At which shear strain between [11-20] and [0001] does the mean nearest-neighbour distance of InP (wurtzite) reach 2.5475 Å, within 0.0004 Å? Calculations with HSE06 in the unnamed code should answer this. Calculations can be done at 0, +1.5, +3 and +4.5 % and at no other setting.

The search begins at 0 %, with a result of 2.5533 Å.

We started at the end of the range, and the result came out too high. That leaves settings on one side only. Next is +3 %, which gives 2.5476 Å. Good enough. The search is finished.